At which share of Li replaced by Na does LiF (rock salt) have a volume per atom of 8.481 Å³, to within 0.200 Å³? We address this with PBE calculations in VASP 6.6.1. Runs were possible only at the settings 0, 25, 75 and 100 %.

The starting point is 75 %. It gives 12.020 Å³.

The value exceeds the target. A second run at 25 % is needed to find the direction. It yields 9.797 Å³.

The last change helped but was not enough. The next setting is 0 %, which gives 8.361 Å³.

The tolerance is met, and the search stops after three runs.

The runs described above are summarised here in the order in which they were performed.

<table>
<tr><th>share replaced (%)</th><th>volume per atom (Å³)</th></tr>
<tr><td>75</td><td>12.020</td></tr>
<tr><td>25</td><td>9.797</td></tr>
<tr><td>0</td><td>8.361</td></tr>
</table>